## A prescribed volume per atom for Cu2GeSnO6 (Pmm2) and the biaxial strain in the (001) plane required to reach it

The aim is to find the biaxial strain in the (001) plane that brings the volume per atom of Cu2GeSnO6 (Pmm2) to 12.24 Å³, within 0.02 Å³. This is done by a sequence of calculations with rev-vdW-DF2 in VASP. The settings open to calculation are restricted to -1.5, -1, -0.5 and 0 %.

The first run, at -1 %, gives 12.14 Å³.
Because the current result is too low and stretching a crystal usually gives it more volume, the search proceeds to 0 %. The value found there is 12.29 Å³.
A linear estimate from the last two runs places the target at about -0.33 %. The run is therefore made at -0.5 %, the nearest available setting, and yields 12.21 Å³.
Between -0.5 % and 0 %, which are adjacent among the available settings, the result passes through the target of 12.24 Å³. Neither setting, however, gives a value within the tolerance. The nearest value, 12.21 Å³, is found at -0.5 %, and a straight line between the two results meets the target at about -0.31 %.